The pressure is sought at which GaAs (zinc blende) has a longitudinal speed of sound of 4.903 km/s, to within 0.020 km/s. The longitudinal speed of sound is calculated with PBEsol using Quantum ESPRESSO. Runs can be performed at 0, 2, 4 and 8 GPa, and at no other setting.

At 8 GPa, the first run yields 5.344 km/s. The first run used the extreme setting at one end of the available range, and its value was already too high. Only settings on one side of it could therefore bring the value down, and the next run used 4 GPa, which gave 5.138 km/s. From a straight line through the two latest runs, the target lies at about -0.6 GPa. The nearest setting available is 0 GPa. It gives 4.904 km/s. This meets the target within the tolerance. In total, three runs were needed.